The task is to find, among 10 films with (11-20) faces that contain selenium, one with an electron affinity of 3.13 eV to within 0.03 eV. I run HSE06 in the unnamed plane-wave code for one candidate after another. I took the structures from an earlier relaxation with PBEsol.

I list below the known band gap of the candidates, as obtained in earlier calculations.

```
candidate,crystal structure,film,band gap (eV)
Hg2TeSe(11-20),P3m1,4.5 Å,2.232
CdPbSeS(11-20),R3m,4.2 Å,2.509
Cd5TeSeS3(11-20),R3m,8.5 Å,2.274
ZnHgTeSe(11-20),R3m,6.5 Å,1.804
MgZnSe2(11-20),R3m,6.1 Å,3.290
La2MgHfSeO5(11-20),–,"11 Å, Se at the surface",3.762
ZnHgSeS(11-20),P3m1,10.1 Å,1.934
MgZn4Se4S(11-20),R3m,8.0 Å,3.218
NaAuSe(11-20),P6_3/mmc,8.8 Å,2.970
Zn4HgTe2Se3(11-20),R3m,8.3 Å,2.225
```

In earlier results for films with (11-20) faces that contain selenium, the electron affinity mostly went down when the band gap went up. This guides the search.

The search begins with ZnHgSeS(11-20). Its electron affinity is 4.11 eV. The result is above the target. Next is MgZnSe2(11-20), with a larger band gap of 3.290 eV, which gives 3.13 eV. This is the crystal I was looking for, so the search ends here.